The target was a density of 4.7 g/cm³, within 0.1 g/cm³. The candidates were 12 crystals that contain magnesium. I calculated one at a time, with rev-vdW-DF2 in VASP. The mean atomic mass is already known for every candidate. Here it is:

| candidate | mean atomic mass (u) |
|---|---|
| MgSnP2S6 (C2) | 39.7 |
| Mg2In2Te2S3 (P-3m1) | 70.0 |
| Ca2MgO3 (Immm) | 25.4 |
| MgFeSn2H6 (Amm2) | 32.4 |
| MgTiO3 (R-3) | 24.0 |
| Mg3I5Cl (P31m) | 82.5 |
| MgPbSe2 (Cm) | 97.4 |
| MgPbSe2 (P-6m2) | 97.4 |
| MgSe2 (CdI2 type) | 60.7 |
| Mg3H4O5 (P-3m1) | 13.1 |
| MgSn2O3 (P4/nmm) | 51.6 |
| MgGa2Se4 (R-3m) | 68.5 |

Earlier results for crystals that contain magnesium show that those with a higher mean atomic mass mostly have a higher density. I used that to pick the next candidate. I started with MgSe2, which gave 4.5 g/cm³. The result was below the target. So I went to a higher mean atomic mass and chose MgGa2Se4 (68.5 u). That gave 4.6 g/cm³. That matches 4.7 g/cm³ within the tolerance. This is the one. It took two runs.